For HfSe2 (single layer), we need the share of Se replaced by S at which its lattice parameter a comes to 3.6292 Å within 0.0060 Å. We find it with PBEsol runs in VASP. Any run has to use one of 0, 16.7, 66.7, 83.3 and 100 %.

The first run, at 100 %, gives 3.5900 Å. Since the opening run used a limiting setting and its value was too low, only one side is left to try. Running 66.7 % next gives 3.6278 Å. Since this falls within the tolerance, no further run is needed.